Adjusting strain along [010] under uniaxial stress to reach a target volume per atom in GaInN2 (Cm)

At which strain along [010] under uniaxial stress does the volume per atom of GaInN2 (Cm) come to 13.87 Å³, to within 0.01 Å³? This question is addressed through PET-OMat-S calculations carried out in UPET. Only the settings 0, +0.5, +1 and +1.5 % are open to calculation in the present work.

The initial run was made at +1.5 % and produced 13.91 Å³.

The value obtained so far is too high. Since stretching a crystal usually gives it more volume, the next run was made at +1 %, which gives 13.88 Å³. This lies within the tolerance of the target, and the search is concluded after two runs.